The aim here is to find the biaxial strain in the (100) plane for which HfTa3NbC5 (I4mm) has a volume per atom of 11.321 Å³, within 0.020 Å³, using PBEsol calculations in VASP 6.6.1. Runs are limited to -1.5, -0.75, 0, +0.75 and +1.5 %, and no intermediate settings are available.

A first calculation is made at 0 % and gives 11.190 Å³. So far the value is too low. It is known that stretching a crystal usually gives it more volume. The search therefore moves to +1.5 %, which gives 11.428 Å³. Drawing a straight line through the two most recent points gives about +0.83 % for the target. The closest setting we can use is +0.75 %, and it yields 11.308 Å³. This value, 11.308 Å³ at +0.75 %, meets the target of 11.321 Å³, so three runs were sufficient.

The following table collects all of these runs in the sequence in which they were performed.

| strain (%) | volume per atom (Å³) |
|---|---|
| 0 | 11.190 |
| 1.5 | 11.428 |
| 0.75 | 11.308 |